Among 12 crystals that contain aluminium, we look for one whose mean nearest-neighbour distance equals 2.5237 Å within 0.0300 Å. The chgnet package calculates the mean nearest-neighbour distance at the CHGNet 0.3.0 level for one candidate at a time. Below, the table shows the mean atomic mass already available for all candidates.

```
candidate	structure	mean atomic mass (u)
YSc2Al2N5	R3m	30
GaAlAs2	P-4m2	62
Nb3AlC2	P6_3/mmc	55
AlCoBi2O6	P4/mmm	60
AlGa4As4P	Cm	64
CsAlO2	Fd-3m	48
AlAg	R-3m	67
InAlSb2	P-4m2	96
TiAl	I4_1/amd	37
Ta3Al3N8	P-6	53
AlIn2N3	Immm	50
Y3AlN4	Cmmm	44
```

Earlier results for crystals that contain aluminium show that a higher mean atomic mass mostly goes with a larger mean nearest-neighbour distance. This guides the choice of the next candidate.

1. Starting with Ta3Al3N8, we obtain 1.8814 Å.
2. To raise the value, we pick a crystal with a higher mean atomic mass, InAlSb2 at 96 u. It gives 2.7536 Å.
3. The result exceeds the target. We move to a lower mean atomic mass and take AlAg (67 u), which yields 2.7523 Å.
4. To bring the value down, we pick a crystal with a lower mean atomic mass, AlCoBi2O6 at 60 u. It gives 2.0603 Å.
5. A linear estimate places the target at about 65 u in mean atomic mass, so we run AlGa4As4P, whose mean atomic mass of 64 u is nearest. The result is 2.4339 Å.

The search ends without a match. The results so far and the search rule put the wanted crystal at a mean atomic mass between 64 u and 67 u, but no untried candidate falls in that range. The closest result belongs to AlGa4As4P, at 2.4339 Å.